This section searches 11 crystals of two elements for one whose band gap is 2.094 eV, within 0.200 eV. Each candidate is calculated separately with PBE+D3 in GPAW. The structures used here had been relaxed previously with a separate method, PBE.

The following table gives the known mean atomic mass of every candidate.

| candidate | structure | mean atomic mass (u) |
|---|---|---|
| InSb | wurtzite | 118.3 |
| SnS2 | I-42d | 60.9 |
| MgO | rock salt | 20.2 |
| ZnSe | wurtzite | 72.2 |
| LiAg2 | CdI2 type | 74.2 |
| CuSe | wurtzite | 71.3 |
| HgTe | P6_3/mmc | 164.1 |
| Li3Hg | Fm-3m | 55.4 |
| BeSe | wurtzite | 44.0 |
| ZnO | rock salt | 40.7 |
| Si3N4 | P31c | 20.0 |

Earlier results for crystals of two elements show that a higher mean atomic mass mostly goes with a smaller band gap. This tendency guided the choice of candidates. The first calculation, for CuSe, yields a band gap of 0.000 eV. This result is too low, so a crystal with a lower mean atomic mass is taken next: MgO, with 20.2 u. It gives 4.486 eV. The straight line through the two latest results indicates a mean atomic mass of about 47.4 u. Among those left, BeSe, at 44.0 u, is nearest. It yields 4.105 eV. The value exceeds the target. The next candidate therefore has a higher mean atomic mass: SnS2, at 60.9 u, which gives 1.967 eV. As the result lies within the tolerance, the search ended with this crystal.